We look among 11 sheets that contain selenium for one with an electron affinity of 4.34 eV, within 0.06 eV. The electron affinity is calculated for one candidate at a time, with LDA in SIESTA 5.4.2. We used structures relaxed with r2SCAN+D3(BJ).

Earlier calculations give the band gap of each candidate:

```
candidate	form	band gap (eV)
HfSeS	5 layers	0.502
W2Se3S	single layer	1.659
Hf4TiSe10	single layer	0.145
Zr2Hf3SeS9	single layer	0.936
In6Se5S	single layer	1.548
WMoSe2S2	2 layers	1.124
In2TeSe	single layer	1.369
WSeS	2 layers	1.361
MoSeS	2 layers	1.272
AgBiP2Se6	2 layers	1.382
GaInSe2	2 layers	0.985
```

In earlier results for sheets that contain selenium, a smaller electron affinity mostly comes with a larger band gap. Candidates are chosen with this in mind.

We start with HfSeS. It gives 5.42 eV. Too high, so a crystal with a larger band gap is tried: AgBiP2Se6, at 1.382 eV, which gives 4.33 eV. It meets the target within the tolerance. The search ends after two runs.